This workflow searches for the biaxial strain in the (001) plane that brings the strain normal to the plane of BaZr2SnO6 (Pmm2) to 1.201 % (tolerance 0.100 %). Each run is an r2SCAN calculation in the unnamed code. Calculations can be carried out only at -1, -0.5, +0.5 and +1 %, so any answer is restricted to these settings.

The first run, at -0.5 %, gives 0.526 %. Because a crystal that is stretched in a plane usually gets thinner across it and the current value is too low, the workflow selects -1 % as the next setting. It returns 1.140 %. With 1.140 % at -1 %, the target of 1.201 % is met and the search stops after two runs.